Which pressure gives Sc2ZnSiO6 (I4/m) a band gap of 3.721 eV, within 0.007 eV? Runs with HSE06+D3(BJ) in the unnamed code settle it. Geometries come from an earlier relaxation with LDA. Only 0, 2, 4 and 8 GPa are available as settings for the runs.

A first calculation at 2 GPa yields 3.757 eV.

Since one run cannot tell which way lowers the value, the next run is at 0 GPa, giving 3.797 eV.

From a straight line through the last two points, the target lies at about 3.8 GPa. At 4 GPa, the nearest available setting, the run gives 3.720 eV.

The result is close enough to 3.721 eV, and the search ends here.